**Searching among crystals of space group Pmn2_1 for a chosen maximum zone-centre phonon frequency without LO shift**

This search covers 13 crystals of space group Pmn2_1. The aim is a maximum zone-centre phonon frequency without LO shift of 362 cm⁻¹, within 20 cm⁻¹, calculated with r2SCAN in the unnamed plane-wave code, one crystal after another. For each candidate, the mean nearest-neighbour distance is already known from earlier calculations. The table collects these values.

| candidate | mean nearest-neighbour distance (Å) |
|---|---|
| InAlSb2 | 2.708 |
| InHO2 | 1.434 |
| GaAlN2 | 1.899 |
| VSnO4 | 1.926 |
| WMoC | 2.105 |
| Li2CdSnS4 | 2.424 |
| HgCdTe2 | 2.840 |
| ZrGeO4 | 1.938 |
| In2PN | 2.265 |
| AlInP2 | 2.409 |
| NbWC | 2.132 |
| HfGeO4 | 1.936 |
| HfTiNi2Sn2 | 2.556 |

Among crystals of space group Pmn2_1, a larger mean nearest-neighbour distance mostly goes with a lower maximum zone-centre phonon frequency without LO shift, according to earlier results. The search uses this to pick candidates. We start with NbWC and get 687 cm⁻¹. The result lies above the target. Next is In2PN, whose mean nearest-neighbour distance is larger (2.265 Å), and it yields 509 cm⁻¹. Linear estimate: a mean nearest-neighbour distance of about 2.375 Å. Nearest remaining candidate: AlInP2 (2.409 Å). Result: 429 cm⁻¹. A straight line through the last two results puts the target at a mean nearest-neighbour distance of about 2.530 Å. Of the candidates left, HfTiNi2Sn2 comes nearest (2.556 Å) and gives 268 cm⁻¹. From the last two results, a straight line places the target at a mean nearest-neighbour distance of about 2.470 Å. Li2CdSnS4, with 2.424 Å, lies closest and yields 396 cm⁻¹. End of search: five runs give no match. Going by the rule and the results, the wanted crystal needs a mean nearest-neighbour distance from 2.424 Å to 2.556 Å. The remaining candidates all lie outside that window, and Li2CdSnS4 comes closest with 396 cm⁻¹.